Finding the right pressure for a chosen volume per atom in CsAu (CsCl type)

We look for the pressure that gives CsAu (CsCl type) a volume per atom of 27.91 Å³, within 0.40 Å³. Each run is a PBEsol calculation in VASP. Runs were possible at a fixed set of settings only. These were 0, 2, 4 and 8 GPa.

We start at 4 GPa. The result is 30.62 Å³.

The search tries 8 GPa next and gets 27.91 Å³. The reason for this choice is simple. The value was too high, and pressure lowers the volume per atom. That meets the target of 27.91 Å³. The answer is 8 GPa, with 27.91 Å³, found after two runs.